**Finding the biaxial strain in the (110) plane that sets the mean nearest-neighbour distance of B4SbP3 (P-43m)**

The task is to find the biaxial strain in the (110) plane at which B4SbP3 (P-43m) has a mean nearest-neighbour distance of 2.0370 Å, within 0.0009 Å. Each trial is a PET-OMat-S calculation in UPET. It should be borne in mind that the computations are limited to 0, +1, +2 and +3 %.

At 0 % the calculation gives 2.0307 Å. It is known that stretching a crystal usually moves its atoms apart. With the present result too low, that points us towards +1 %, and the calculation there gives 2.0371 Å. This is within the tolerance, so the search stops here. If we interpolate between the calculated points, exactly 2.0370 Å corresponds to about +0.98 %.